The goal is a lattice parameter c of 9.796 Å for Ti2Pd (I4/mmm), within 0.003 Å. The setting varied is the share of Pd replaced by Pt. Calculations use PET-MAD-S 1.6 in UPET 0.3.1. The available settings are limited to 0, 5.56, 11.11 and 20 %.

The search starts at 20 %. The result is 9.749 Å. The first run used the setting at one end of the range, and its value is too low. Only settings on one side of it remain. The next run uses 5.56 %. It gives 9.787 Å.

A straight line through the last two runs reaches the target at about 2.1 %. The nearest available setting is 0 %. The run at 0 % gives 9.802 Å. The search ends without a match. The settings 0 % and 5.56 % are adjacent, and their results bracket the target of 9.796 Å. Neither is close enough. The nearest result is 9.802 Å, from 0 %. Interpolating linearly between them gives about 2.2 %.

The runs described above are listed below in chronological order.

| share replaced (%) | c (Å) |
|---|---|
| 20 | 9.749 |
| 5.56 | 9.787 |
| 0 | 9.802 |